Which of 11 crystals of space group I4/mmm has a maximum zone-centre phonon frequency without LO shift of 239.48 cm⁻¹, within 20.00 cm⁻¹? To find out, the maximum zone-centre phonon frequency without LO shift is calculated with PET-MAD-S 1.6 in UPET for one candidate at a time.

Each candidate has a mean nearest-neighbour distance known from earlier calculations. These values appear in the following table.

| candidate | mean nearest-neighbour distance (Å) |
|---|---|
| MgPb2TeSe2 | 2.93 |
| YSc2AlN4 | 2.14 |
| Cd2PbF6 | 2.38 |
| ThPt2Si2 | 2.58 |
| Cs2CdSnBr2Cl4 | 2.91 |
| Ti3VC4 | 2.14 |
| K3ScCl4F2 | 2.45 |
| SrLi2Ta2S7 | 2.48 |
| Pb5Te3S2 | 3.03 |
| YSc2N3 | 2.21 |
| Nb2Mo3 | 2.76 |

In the search that follows, one guide is the trend seen earlier for crystals of space group I4/mmm: where the mean nearest-neighbour distance is larger, the maximum zone-centre phonon frequency without LO shift is mostly lower.

1. The search starts with MgPb2TeSe2. Its maximum zone-centre phonon frequency without LO shift is 169.60 cm⁻¹.
2. This is too low, so a crystal with a smaller mean nearest-neighbour distance comes next: Nb2Mo3, with 2.76 Å. It gives 230.10 cm⁻¹.

That matches the target of 239.48 cm⁻¹ within the tolerance, so this is the crystal that was looked for.